### Screening of crystals of space group R-3m for a target minimum direct gap

Of 11 crystals of space group R-3m, one is sought whose minimum direct gap comes to 4.57 eV, within 0.10 eV. Each candidate is calculated in turn with LAK in VASP 6.6.1. Relaxation of the crystal structures was done first, with r2SCAN. The mean atomic mass of the candidates, known in advance, is listed below.

| candidate | mean atomic mass (u) |
|---|---|
| HgPb3Se4 | 142.26 |
| KBiS2 | 78.05 |
| MgZn3C4N8 | 23.78 |
| MgCdSe2 | 73.66 |
| CaCN2 | 20.03 |
| Pb2TeS | 143.51 |
| YScN2 | 40.47 |
| Y4HfGe3O14 | 44.36 |
| AgBiO2 | 87.21 |
| NaRhO2 | 39.47 |
| MgCdO2 | 42.18 |

The search is guided by a trend seen in earlier results for crystals of space group R-3m: where the mean atomic mass is higher, the minimum direct gap is mostly smaller.

Starting with NaRhO2, the result is 2.08 eV. Too low, so the search moves to a lower mean atomic mass. The choice is CaCN2, with 20.03 u, which gives 4.62 eV. The result lies within the tolerance, so this crystal is the one sought. The search took two runs.